Which pressure gives AlB7P8 (Pmm2) a lattice parameter a of 3.250 Å, within 0.001 Å? Calculations with r2SCAN+D3(BJ), carried out in GPAW, settle this. No settings other than 0, 1, 2 and 4 GPa can be run.

Starting at 0 GPa, the calculation returns 3.276 Å. So far the value is too high. The relevant fact is that pressure usually shortens the lattice parameters. Accordingly, 2 GPa is tried next. Its result is 3.262 Å. Fitting a straight line through the last two runs suggests about 3.7 GPa. At 4 GPa, the nearest available setting, the value is 3.250 Å. This meets the target of 3.250 Å within the tolerance. Three runs were needed in total.